Bulk modulus across crystals that contain hafnium: search for a target value

Which of 12 crystals that contain hafnium has a bulk modulus of 103 GPa, within 7 GPa? The bulk modulus is calculated with PET-OMAD-S in UPET 0.3.1, one candidate at a time. Each candidate's volume per atom, known from earlier calculations, is shown in the table.

```
candidate      structure  volume per atom (Å³)
Hf5TiMo2N4            C2                 13.91
HfTa2NbC4           P2/m                 11.24
HfNbB2            Pmn2_1                 11.90
HfAgSi2           P4/nmm                 16.25
HfNb2CN2            P3m1                 11.01
HfWN2               C2/m                 10.82
HfNiGe      half-Heusler                 16.20
Hf3Sb2S3           P-62m                 22.20
HfN            rock salt                 11.37
HfSi5N8            F-43m                  9.18
Hf2TiC2N           P-3m1                 11.24
HfAs           rock salt                 19.23
```

The choice is guided by earlier results for crystals that contain hafnium: where the volume per atom is larger, the bulk modulus is mostly lower.

1. For HfWN2, the first candidate, the bulk modulus is 294 GPa.
2. With the value too high, Hf3Sb2S3 is tried next for its larger volume per atom of 22.20 Å³. Result: 94 GPa.
3. Below target, so the search moves to a smaller volume per atom: HfAs at 19.23 Å³ gives 133 GPa.

Between 19.23 Å³ and 22.20 Å³ is where the volume per atom of the wanted crystal should lie, judging by the results so far and the rule used for the search. No untried candidate lies in that range, so the search ends without a result. The closest value, 94 GPa, belongs to Hf3Sb2S3.